Among 14 crystals that contain nitrogen, the aim was to find one with a density of 5.239 g/cm³ within 0.400 g/cm³. The density was calculated for one candidate at a time with r2SCAN in GPAW.

The search was guided by the known mean atomic mass of each candidate, given in the table below.

| candidate | mean atomic mass (u) |
|---|---|
| VRuCN (P3m1) | 44.5 |
| InAlN2 (P3m1) | 42.5 |
| TaN (WC type) | 97.5 |
| Zr2CN (Pmmn) | 52.1 |
| Nb2CN (P-3m1) | 53.0 |
| YSc5N6 (Pmmm) | 33.1 |
| VN (WC type) | 32.5 |
| SiGeN2O (Cc) | 28.9 |
| ZrTiN2 (P-6m2) | 41.8 |
| Y3InN4 (Pm-3m) | 54.7 |
| SrCa3Zn2N4 (Amm2) | 39.5 |
| Ti3AlN (Pm-3m) | 36.9 |
| Zn3MoN4 (Pm) | 43.5 |
| Hf3CN2 (P-3m1) | 95.9 |

Earlier results for crystals that contain nitrogen had shown a tendency for those with a higher mean atomic mass to have a higher density as well, and the search made use of this.

The initial candidate, Ti3AlN, gave a density of 4.393 g/cm³.

The value was below the target. A crystal with a higher mean atomic mass, InAlN2 at 42.5 u, was calculated next and yielded 5.450 g/cm³.

This crystal was therefore the one sought, and the search ended.